MgAg2SnSe4 (I-42m): finding the right biaxial strain in the (110) plane for a target mean nearest-neighbour distance

What biaxial strain in the (110) plane puts the mean nearest-neighbour distance of MgAg2SnSe4 (I-42m) at 2.5702 Å? Within 0.0010 Å is good enough. We try settings one by one with HSE06 in VASP. We can't pick any setting we like. We can run at -1.5, -0.75, 0, +0.75 and +1.5 %, and only there.

First run: 0 %. Result: 2.5842 Å.

So far the value is too high. We know that stretching a crystal usually moves its atoms apart. So the next setting is -1.5 %. It gives 2.5702 Å. That is within the tolerance. We stop here.